Finding the biaxial strain in its plane at which Hf3TeSe5 (single layer) reaches a target film height

Here the biaxial strain in its plane is varied until the film height of Hf3TeSe5 (single layer) comes to 3.48 Å, allowing 0.01 Å either way. Each run is a MACE-MPA-0 calculation in MACE 0.3.16. Of all the settings one might want, only -2.4, -1.2, 0, +1.2 and +2.4 % can actually be computed.

A first run at 0 % comes out at 3.39 Å. The value is below the target. With only one point the direction is unknown, so I tried +1.2 % next, which gives 3.35 Å. A straight line through the last two runs reaches the target at about −2.7 %. The nearest available setting is −2.4 %, which gives 3.47 Å. That is within tolerance of the target, so the search stops here.

To keep track, this table collects each run mentioned above in chronological order.

| strain (%) | height (Å) |
|---|---|
| 0 | 3.39 |
| 1.2 | 3.35 |
| −2.4 | 3.47 |